Which of the 10 crystals of space group Cmmm that contain oxygen has an electronic permittivity of 4.98, within 0.09, is found by calculating candidates in turn with PBEsol in VASP 6.6.1.

Previous calculations provide the minimum direct gap of all candidates. They are collected in the following table.

```
candidate,minimum direct gap (eV)
MgZnO2,2.0
ZrGeO4,1.3
BaSrHf2O6,3.7
CaZnO2,1.9
Sr3ZnO4,1.9
Ti3SiO8,1.5
Mg5ZnO6,3.8
TiSnO4,1.7
Zr3SiO8,2.5
Ca3ZnO4,3.0
```

For crystals of space group Cmmm that contain oxygen, earlier results indicate that the electronic permittivity is mostly lower where the minimum direct gap is larger. The choice of candidates follows this trend. We start with Ti3SiO8. The result is 6.97. Too high. Next is a crystal with a larger minimum direct gap, namely BaSrHf2O6 (3.7 eV), which gives 4.59. A line through the last two points meets the target at a minimum direct gap of about 3.3 eV. Ca3ZnO4, with 3.0 eV, lies closest and yields 4.25. For Ca3ZnO4, the value moved away from the target. This shows that the minimum direct gap is not the only factor. We continue. Since the value is below the target, we move to a smaller minimum direct gap and take Zr3SiO8, whose minimum direct gap is 2.5 eV. The result is 4.98. The tolerance is met, and the search ends with this crystal.